## ZnS (P6_3mc): density against biaxial strain in the (0001) plane

The target is a density of 4.481 g/cm³ for ZnS (P6_3mc), within 0.010 g/cm³. The setting to vary is the biaxial strain in the (0001) plane. Each run uses PBEsol in VASP. We can run the calculation at -4.5, -3, -1.5 and 0 % only.

First run: 0 %. Result: 4.206 g/cm³. The value so far is too low. We know that stretching a crystal usually lowers its density. So the next setting is -1.5 %. It gives 4.292 g/cm³.

A straight line through the last two runs reaches the target at about -4.8 %. The nearest available setting is -4.5 %. It gives 4.474 g/cm³. The run at -4.5 % gives 4.474 g/cm³, which meets the target of 4.481 g/cm³.